The aim is to find the number of layers at which GaInS2 (R3m) has a band gap of 1.699 eV, within 0.060 eV. The band gap is calculated with HSE06@PBE in GPAW. The structures used here come from a prior relaxation with PBE+D3(BJ). The settings at which a run can be performed are 1, 2, 3 and 4 layers, and no intermediate values are available.

The search starts at 1 layer, which gives 2.862 eV. Because the starting setting lies at the edge of the range and its result is too high, the remaining settings all lie on one side. Of these, 3 layers is run next and yields 1.927 eV.

Still short of the target, so the setting is pushed further to 4 layers. Result: 1.674 eV. The result matches 1.699 eV within the tolerance. The search ends here.